The aim is to find, among 11 crystals that contain potassium, a crystal with a Young's modulus of 17.90 GPa, to within 1.00 GPa. Each candidate is calculated in turn with PBEsol in Quantum ESPRESSO. The table below lists the mean nearest-neighbour distance of every candidate, taken from earlier calculations.

```
candidate         structure  mean nearest-neighbour distance (Å)
K4HCl3                Pm-3m                               3.0706
KMgSb                P4/nmm                               3.1311
Rb3KBr4               Pm-3m                               3.3868
K3Bi                  Fm-3m                               3.7019
K3SF                  Pm-3m                               2.7003
RbK3Br4               Pm-3m                               3.3091
K3SeF                 Pm-3m                               2.7397
KMgH3      cubic perovskite                               2.1490
CsKTe          half-Heusler                               3.6704
K3TeF                 Pm-3m                               2.8227
RbKCu2O4               Amm2                               2.0413
```

For crystals that contain potassium, earlier results show mean nearest-neighbour distance and Young's modulus mostly moving in opposite directions: a larger mean nearest-neighbour distance usually means a lower Young's modulus. I pick candidates accordingly.

I start with KMgH3, which gives 78.04 GPa. That is too high, so I turn to a crystal with a larger mean nearest-neighbour distance: K3Bi, at 3.7019 Å. It gives 17.26 GPa. The result is close enough to 17.90 GPa. I take this crystal as the answer.